Identifying a crystal with the required density from among crystals that contain rubidium

Which of 10 crystals that contain rubidium has a density of 4.520 g/cm³, within 0.200 g/cm³? Candidates are calculated one by one, using r2SCAN in GPAW.

Known values of mean atomic mass for the candidates are as follows.

```
candidate,structure,mean atomic mass (u)
Rb3SbBr6,Fm-3m,85.8
RbPbBr3,cubic perovskite,106.5
RbWN2F,P4/mmm,63.3
Rb3NaH4,Fmm2,35.4
RbAu5,P6/mmm,178.4
CsRbSe,P4/nmm,99.1
RbPbI2Br,Pmmm,125.3
RbCdCO3F,P-6m2,39.6
CsRb3Na2O6,Pmm2,44.3
RbBrO3,R3m,42.7
```

For crystals that contain rubidium, previous results indicate that the density is mostly higher where the mean atomic mass is higher. The choice of the next candidate follows this trend.

First candidate: RbPbBr3, giving a density of 4.253 g/cm³.

Next comes RbPbI2Br, chosen for its higher mean atomic mass of 125.3 u because the last result was too low, and it yields 4.619 g/cm³.

The result lies within tolerance of the target of 4.520 g/cm³, so the search closes with this crystal.